This section searches 11 crystals of space group Amm2 for a crystal with a maximum zone-centre phonon frequency without LO shift of 280 cm⁻¹, to within 20 cm⁻¹. Each candidate in turn is calculated in VASP with LDA.

Each candidate has a volume per atom known from earlier calculations. These values appear in the following table.

| candidate | volume per atom (Å³) |
|---|---|
| Zn4TeSe2S | 22.23 |
| Ba2ZrTiO6 | 13.57 |
| BaHf2PbO6 | 13.84 |
| Mg4TeSe2S | 26.12 |
| Ga4SbP3 | 21.56 |
| GeSnO3 | 13.00 |
| BaCaHf2O6 | 13.60 |
| SrCaHf2O6 | 13.37 |
| Mg2HfPbO6 | 14.17 |
| CaHf2SnO6 | 13.47 |
| TiTaGe2 | 15.87 |

Earlier results for crystals of space group Amm2 show that those with a larger volume per atom mostly have a lower maximum zone-centre phonon frequency without LO shift. This trend guides the choice of candidates.

1. We begin with GeSnO3, which gives 727 cm⁻¹.
2. The result lies above the target. The next candidate therefore has a larger volume per atom, namely Ga4SbP3 at 21.56 Å³, and gives 364 cm⁻¹.
3. Fitting a straight line to the last two results gives about 23.54 Å³ as the volume per atom for the target. With 22.23 Å³, Zn4TeSe2S is the nearest candidate left, and it comes out at 294 cm⁻¹.

The crystal sought is therefore this one, found within the tolerance of the target after three runs.